The goal is a crystal with a maximum zone-centre phonon frequency without LO shift of 479 cm⁻¹, within 10 cm⁻¹, from among 12 crystals that contain silver. Each candidate is computed separately using PBE in VASP 6.6.1. The mean nearest-neighbour distance of each candidate is known from earlier calculations and is listed below.

<table>
<tr><th>candidate</th><th>structure</th><th>mean nearest-neighbour distance (Å)</th></tr>
<tr><td>AgAuO</td><td>P4/mmm</td><td>2.27</td></tr>
<tr><td>Hf2CdAg</td><td>P4mm</td><td>2.99</td></tr>
<tr><td>AgW4</td><td>I4/mmm</td><td>2.72</td></tr>
<tr><td>LiAgF2</td><td>P3m1</td><td>1.95</td></tr>
<tr><td>Al2CuAg</td><td>Cm</td><td>2.66</td></tr>
<tr><td>Al5AgS8</td><td>F-43m</td><td>2.36</td></tr>
<tr><td>Ag5PS4Cl2</td><td>Amm2</td><td>2.35</td></tr>
<tr><td>YAgO2</td><td>P6_3/mmc</td><td>2.13</td></tr>
<tr><td>AgAuPb2</td><td>Heusler</td><td>3.17</td></tr>
<tr><td>LiAg</td><td>CsCl type</td><td>2.75</td></tr>
<tr><td>Cd2CuAg</td><td>P4/mmm</td><td>2.83</td></tr>
<tr><td>Al2CuAg</td><td>P-6m2</td><td>2.63</td></tr>
</table>

In earlier results for crystals that contain silver, the mean nearest-neighbour distance and the maximum zone-centre phonon frequency without LO shift mostly move in opposite directions: a larger mean nearest-neighbour distance comes with a lower maximum zone-centre phonon frequency without LO shift. The search uses this. The calculation for AgW4, the first candidate, yields 211 cm⁻¹. The result falls short of the target. The next candidate should have a smaller mean nearest-neighbour distance, and YAgO2, at 2.13 Å, is chosen. It yields 621 cm⁻¹. Joining the last two results by a straight line gives a mean nearest-neighbour distance of about 2.33 Å for the target. Ag5PS4Cl2, whose mean nearest-neighbour distance is 2.35 Å, is the nearest remaining choice and gives 484 cm⁻¹. This crystal fulfils the condition. The search ends after three runs.